Tuning the minimum direct gap of LaScAl2O6 (P-3m1) by varying the shear strain between [11-20] and [1-100]

The aim of this part was to find the shear strain between [11-20] and [1-100] at which the minimum direct gap of LaScAl2O6 (P-3m1) reached 3.846 eV, within 0.006 eV. To answer this, calculations were run with PBEsol in the unnamed plane-wave code. The only settings at which runs could be carried out were 0, +1.12, +2.25 and +3.38 %.

The first run, at +2.25 %, gave 3.802 eV.

The value was below the target. Since one run could not show the direction, a second run was made at +1.12 %, which gave 3.843 eV. At +1.12 % the value was 3.843 eV, which met the target. The search took two runs.